Goal: a minimum direct gap of 0.39 eV for InBi3Se3S3 (R3m), within 0.01 eV, set by biaxial strain in the (001) plane. All runs are PBE+D3(BJ) calculations in VASP 6.6.1. Permitted settings for the runs are -2, -1, 0, +1 and +2 %. Intermediate values are not available.

Starting at 0 % gives 0.46 eV. Above target, direction unknown. Next run at +2 %: 0.33 eV.

The last two runs, joined by a straight line, meet the target at roughly +1.1 %. The next run is at +1 %: 0.39 eV. The result lies within the tolerance, and no further runs are needed.